### Screening crystals of four elements for a target maximum zone-centre phonon frequency without LO shift

Among 12 crystals of four elements, one with a maximum zone-centre phonon frequency without LO shift of 397 cm⁻¹, within 20 cm⁻¹, is sought. Calculations with PBEsol in the unnamed code are run one candidate at a time.

The volume per atom of every candidate is known from earlier calculations. We list them below.

<table>
<tr><th>candidate</th><th>structure</th><th>volume per atom (Å³)</th></tr>
<tr><td>Mg2CuHg3O6</td><td>C2/m</td><td>13.093</td></tr>
<tr><td>YScInN3</td><td>I4mm</td><td>12.765</td></tr>
<tr><td>ZrHfTi4N6</td><td>C2/m</td><td>10.080</td></tr>
<tr><td>Al3Sb5As4P4</td><td>P1</td><td>24.328</td></tr>
<tr><td>AlGa2In2N5</td><td>I-4m2</td><td>12.690</td></tr>
<tr><td>TiTaSi3Ge</td><td>C2</td><td>14.434</td></tr>
<tr><td>La2LuAlO6</td><td>P4/mmm</td><td>12.798</td></tr>
<tr><td>KNaMnCl6</td><td>P312</td><td>27.865</td></tr>
<tr><td>Zr2HfNbN4</td><td>P-6m2</td><td>11.323</td></tr>
<tr><td>BaNaZr2O6</td><td>P4/mmm</td><td>14.402</td></tr>
<tr><td>AgAuPdSn2</td><td>P3m1</td><td>20.104</td></tr>
<tr><td>Ba2TiRuO6</td><td>P4/mmm</td><td>12.458</td></tr>
</table>

Earlier results for crystals of four elements show a trend. Those with a larger volume per atom mostly have a lower maximum zone-centre phonon frequency without LO shift. We use this to guide the choice.

The search begins with Mg2CuHg3O6. Its maximum zone-centre phonon frequency without LO shift is 632 cm⁻¹.

Too high. A crystal with a larger volume per atom is next. AgAuPdSn2 has 20.104 Å³ and gives 177 cm⁻¹.

Too low. A crystal with a smaller volume per atom is next. BaNaZr2O6 has 14.402 Å³ and gives 745 cm⁻¹.

Since the value is too high, we move to a larger volume per atom. The candidate is TiTaSi3Ge (14.434 Å³), which gives 403 cm⁻¹.

This matches the target of 397 cm⁻¹. The search stops with this crystal.